This search concerns BN (Fmm2). We want the biaxial strain in the (010) plane at which its minimum direct gap is 6.05 eV, within 0.02 eV. All runs use G0W0@PBE in VASP 6.6.1. We did not relax the structures with the same method. The relaxation was done before, with rev-vdW-DF2. You can run the calculation at -1.5, -0.75, 0, +0.75 and +1.5 %, but at no other setting.

The search starts at +0.75 %, with a result of 6.14 eV. The result is above the target. To find the direction, we run at 0 %. This gives 6.22 eV. A linear estimate from the last two runs gives about +1.59 %. The nearest setting available is +1.5 %. There we get 6.06 eV. This is close enough to 6.05 eV. We stop after three runs.